Using VASP with PBEsol, we search for the pressure at which Ta (bcc) reaches a bulk modulus of 251 GPa, within 3 GPa. Calculations are available only at the following settings: 0, 4, 8, 12 and 16 GPa.

We start at 16 GPa and obtain 265 GPa. Since the first run already sat at one end of the range of settings and its value was too high, the remaining candidates all lie on one side of it. Of these, 12 GPa comes next, and it gives 251 GPa. This lies close enough to the target, and we stop here.